Here is the question. At which share of Co replaced by Cu does the lattice parameter c of Co5Pd (P4/mmm) reach 10.255 Å, within 0.003 Å? We answer it with PBEsol calculations in Quantum ESPRESSO 7.5. Nothing between the listed points is computed. The available settings are 0, 5, 10 and 20 %.

First try: 0 %. That gives 10.389 Å. With the extreme setting yielding an excessive value in the first run, the remaining candidates all lie on a single side. The subsequent calculation at 10 % returns 10.254 Å. That is close enough to the target. The search took two runs.